Finding the biaxial strain in the (0001) plane that gives WS2 (P6_3/mmc) a chosen minimum direct gap

The aim is to find the biaxial strain in the (0001) plane at which WS2 (P6_3/mmc) has a minimum direct gap of 2.02 eV, within 0.04 eV. The runs use r2SCAN in Quantum ESPRESSO. Structure relaxation was done earlier, with PBE+D3(BJ). Calculations are available only at -2.4, -1.2, 0, +1.2 and +2.4 %.

A first calculation at −2.4 % yields 2.28 eV.

A result that is too high at an extreme setting leaves settings on one side only. The search therefore continued with 0 %. This run gave 1.92 eV.

The last two runs define a straight line. It meets the target at about −0.7 %. The next run is at −1.2 %, the nearest setting. The result is 2.10 eV.

The search found no setting within the tolerance. The target of 2.02 eV falls between the results for −1.2 % and 0 %. No setting lies between these two. The best result is that for −1.2 %, 2.10 eV. A linear estimate puts the target at about −0.7 %.